# Crystals that contain germanium: finding a crystal by its band gap

Which of these 11 crystals that contain germanium reaches a band gap of 1.857 eV? A miss of up to 0.070 eV is allowed. We compute the band gap of one candidate after another, using LDA in CP2K. We start from known values. Earlier calculations give the volume per atom listed here for each candidate.

| candidate | structure | volume per atom (Å³) |
|---|---|---|
| SiGePb2O6 | Cm | 13.739 |
| ZrTiGe2O6 | P4mm | 12.452 |
| Ge15Sn | P3m1 | 22.498 |
| Y4Al4SiGe3 | Amm2 | 19.049 |
| Si2GeSn3N8 | Pm | 13.049 |
| Si13Ge | R3 | 19.705 |
| SiGe3 | P-4m2 | 21.187 |
| Mg2TiGeO6 | R3 | 9.779 |
| GePbS3 | Cm | 23.367 |
| Si2GeC | I-42d | 14.429 |
| Ge4SnTe4Se | R3m | 25.985 |

Earlier work on crystals that contain germanium helps here. In those crystals, the band gap mostly falls as the volume per atom rises. So we pick candidates accordingly. Start with Si13Ge. The calculated band gap is 0.511 eV. The result is below the target. We move to Si2GeSn3N8, with a smaller volume per atom of 13.049 Å³. Its result is 1.826 eV. This is the crystal we were looking for.